At which biaxial strain in the (11-20) plane does WMoN2 (P-3m1) have a strain normal to the plane of −1.407 %, to within 0.200 %? Calculations with PBEsol in VASP 6.6.1 are used to answer this. We can run the calculations at -2, -1, +1 and +2 %, and at no other settings.

The first run, at −2 %, gives 1.669 %. At present the value is too high. Physics tells us that a crystal that is stretched in a plane usually gets thinner across it, so +1 % comes next. Its result is −0.737 %. Using a straight line through the two latest results gives about +1.8 %, and the run at +2 %, the nearest setting, gives −1.416 %. With this result inside the tolerance, no further runs are needed.

Listed here, in the order they were made, are all the runs covered in this report.

```
strain (%),normal strain (%)
-2,1.669
1,-0.737
2,-1.416
```